Here we search 11 crystals of space group Cmc2_1 for one whose volume per atom comes to 27.0 Å³ within 0.6 Å³. Calculations with PBE in VASP are run for one candidate at a time.

For each candidate we already know the mean atomic mass, as the following table shows.

| candidate | mean atomic mass (u) |
|---|---|
| B2As3 | 49 |
| PbS | 120 |
| LaTaO4 | 64 |
| Zn3Se2S | 64 |
| MgH2 | 9 |
| AlIn2As3 | 80 |
| In2Te2O | 100 |
| Al3BN2 | 20 |
| Hg2O | 139 |
| Al3BSb2 | 56 |
| ScGa2N3 | 38 |

For crystals of space group Cmc2_1, earlier results show that the mean atomic mass and the volume per atom mostly rise together, so that a higher mean atomic mass goes with a larger volume per atom. We used this trend to pick the next candidate.

We begin the search with B2As3 and obtain a volume per atom of 15.7 Å³. This is too low, so we next take a crystal with a higher mean atomic mass: In2Te2O, whose mean atomic mass is 100 u. It gives 33.6 Å³. If the result changes linearly with the mean atomic mass through the last two points, the target lies at about 81 u. We therefore take AlIn2As3, whose mean atomic mass of 80 u is the closest left, and get 27.4 Å³. This crystal is therefore the one we set out to find, with 27.0 Å³ as the target, and no further candidates needed checking.